**Finding a target Young's modulus among crystals of space group F-43m that contain oxygen**

Which of 10 crystals of space group F-43m that contain oxygen has a Young's modulus of 230.7 GPa, within 7.0 GPa? The Young's modulus is calculated with MACE-MPA-0 in MACE 0.3.16, one candidate at a time.

Known values of the formation energy, from earlier calculations, for each candidate:

| candidate | formation energy (eV/atom) |
|---|---|
| Zn4TeO7 | -1.36 |
| BaSrHfGeO6 | -2.94 |
| BaSrZrGeO6 | -2.88 |
| KBaHfNbO6 | -3.07 |
| SiCO4 | -1.84 |
| BaSnSO6 | -1.36 |
| Ga4CdSnO8 | -1.71 |
| MgGa4CdO8 | -2.03 |
| In5CuO8 | -1.51 |
| RbIO4 | -0.83 |

Guiding the choice is a trend from earlier results for crystals of space group F-43m that contain oxygen: those with a higher formation energy mostly have a lower Young's modulus. With MgGa4CdO8 as the starting point, the result is 164.4 GPa. Below target, so the search moves to a lower formation energy: BaSrZrGeO6 at -2.88 eV/atom gives 231.7 GPa. With a result matching 230.7 GPa, this crystal is the one looked for. It took two runs.